We determine the biaxial strain in the (0001) plane for which the maximum atomic spin moment of ScVTe2Se2 (P-6m2) equals 0.84 μB within 0.01 μB, and we do so by running PBE+D3(BJ) calculations in VASP 6.6.1. Our runs are limited to the settings -1, 0, +1 and +2 %.

We begin with a run at -1 %, which gives 0.81 μB. I start at one end of the range, and the result falls short. This leaves settings on one side only. With +1 %, the value becomes 0.88 μB. A linear estimate from the last two points puts the target at about -0.1 %. The closest setting available is 0 %, and it yields 0.84 μB. This lies within the tolerance of the target, so the search ends after three runs.